We want to find, among 17 crystals that contain gallium, a crystal with a volume per atom of 12.812 Å³, allowing 0.600 Å³ either way. The volume per atom is calculated for one candidate after another with PBEsol in VASP. Here is the mean atomic mass of each candidate, known before the search begins.

| candidate | mean atomic mass (u) |
|---|---|
| GaCuTe2 (R3m) | 97.12 |
| GaAgTeSe (Cc) | 96.04 |
| Ga2CS (R-3m) | 45.88 |
| GaAgTeS (I2_12_12_1) | 84.31 |
| Ga2InAsP2 (Cm) | 65.19 |
| Ga4InAsP4 (R3m) | 59.25 |
| YGaInN3 (Cm) | 52.58 |
| ZnGaNO (Pmc2_1) | 41.28 |
| Sc5GaN6 (P4/mmm) | 31.55 |
| Al7GaN8 (Pm) | 23.17 |
| Al5GaP6 (Pm) | 32.54 |
| LiGaC (P6_3/mmc) | 29.56 |
| GaInBAs3 (Imm2) | 70.02 |
| Ga3SbAs2 (C222) | 80.13 |
| Ga3In3As4P2 (Cm) | 76.27 |
| LiZnGa2 (P2/m) | 52.94 |
| GaIn5Sb3P3 (Pm) | 91.84 |

A useful pattern from earlier results: among crystals that contain gallium, a higher mean atomic mass mostly comes with a larger volume per atom. We will use this as a guide.

First up is GaAgTeSe, for which we obtain 26.969 Å³. Too high. The next candidate should have a lower mean atomic mass, so we take Ga2CS, at 45.88 u, and get 12.988 Å³. We are now close enough to the target of 12.812 Å³, and this crystal is the one we wanted.